Our goal is a minimum direct gap of 5.64 eV, within 0.20 eV, and the candidates are 15 crystals of three elements. Each is calculated separately with mBJ using VASP 6.6.1. The structures used here were not relaxed with the same method but had been relaxed beforehand with PBE. Each candidate's mean atomic mass, known beforehand, appears in the table that follows.

```json
[
  {"candidate": "Al3SbAs2 (P3m1)", "mean atomic mass (u)": 59},
  {"candidate": "Zn5Se2S3 (R3m)", "mean atomic mass (u)": 58},
  {"candidate": "ScHO2 (Pnma)", "mean atomic mass (u)": 19},
  {"candidate": "Mg2Zn3O5 (R3m)", "mean atomic mass (u)": 32},
  {"candidate": "ZrGeO4 (Cmmm)", "mean atomic mass (u)": 38},
  {"candidate": "Cs3As5O9 (P31m)", "mean atomic mass (u)": 54},
  {"candidate": "Al3InO6 (R3)", "mean atomic mass (u)": 29},
  {"candidate": "SnSiO4 (P2_1)", "mean atomic mass (u)": 35},
  {"candidate": "In6P5N (C222)", "mean atomic mass (u)": 71},
  {"candidate": "SrSnF4 (P2_1)", "mean atomic mass (u)": 47},
  {"candidate": "Cd2TeSe (P3m1)", "mean atomic mass (u)": 108},
  {"candidate": "TiSi2O6 (C222)", "mean atomic mass (u)": 22},
  {"candidate": "Ga2CdTe4 (I-4)", "mean atomic mass (u)": 109},
  {"candidate": "Zn2HgO3 (Cm)", "mean atomic mass (u)": 63},
  {"candidate": "GaIn5P6 (Pm)", "mean atomic mass (u)": 69}
]
```

Earlier results for crystals of three elements show that those with a higher mean atomic mass mostly have a smaller minimum direct gap. This trend guides the choice of which candidate to try next.

Taking Ga2CdTe4 first, we obtain 1.79 eV.

The result falls short of the target. We therefore choose SrSnF4, with its lower mean atomic mass of 47 u, and the calculation gives 4.78 eV.

The linear estimate based on the two most recent results is a mean atomic mass of about 29 u. Al3InO6 comes closest among the remaining crystals, at 29 u, and gives 5.36 eV.

From the last two points, a straight line reaches the target at a mean atomic mass of about 20 u. We therefore calculate ScHO2, whose mean atomic mass of 19 u is closest, and obtain 5.76 eV.

This is within the tolerance around the target of 5.64 eV, so the crystal sought has been found.